**Searching among crystals of space group Pm that contain phosphorus for a crystal with a chosen effective hole mass**

Which of 11 crystals of space group Pm that contain phosphorus has an effective hole mass of 0.28 mₑ, to within 0.01 mₑ? The effective hole mass is calculated for one candidate after another with r2SCAN in GPAW. Listed here is band gap for the candidates, as found in earlier calculations.

| candidate | band gap (eV) |
|---|---|
| Ga2In2AsP3 | 1.02 |
| AlIn3P4 | 1.60 |
| AlInAsP | 1.48 |
| Al4AsP3 | 2.11 |
| Al6As5P | 1.71 |
| Al4Sb2AsP | 0.90 |
| Nb2VPO10 | 1.26 |
| AlIn5As5P | 0.49 |
| Al6Sb3As2P | 1.03 |
| Al6Sb2As3P | 1.10 |
| Al5InP4N2 | 0.87 |

In earlier results for crystals of space group Pm that contain phosphorus, band gap and effective hole mass mostly rise together: a larger band gap goes with a larger effective hole mass. This guides the choice.

Starting with AlInAsP, the calculation gives 0.24 mₑ. Too low. Next is AlIn3P4, whose band gap of 1.60 eV is larger, with a result of 0.28 mₑ. This crystal is the one that was looked for, and the search ends here.